# The shear modulus of InP (zinc blende) as a function of share of In replaced by Al: work so far

Using PBEsol in GPAW, we search for the share of In replaced by Al that brings the shear modulus of InP (zinc blende) to 36.93 GPa, accepting any result within 0.60 GPa. The available settings are 0, 25, 50, 75 and 100 %, and any answer must come from this list.

The search begins at 75 %, with a result of 41.44 GPa. That is too high, and one run does not tell us which way to go, so we made a second run at 50 %. It gives 38.14 GPa.

We are closer but not there yet, so we continued in the same direction to 25 %. It gives 35.18 GPa. The search ends without a match. The target, 36.93 GPa, falls between the results for the neighbouring settings 25 % and 50 %, and both lie outside the tolerance. We report 50 %, with 38.14 GPa, as the closest. A linear interpolation suggests the target would be reached at about 40 %.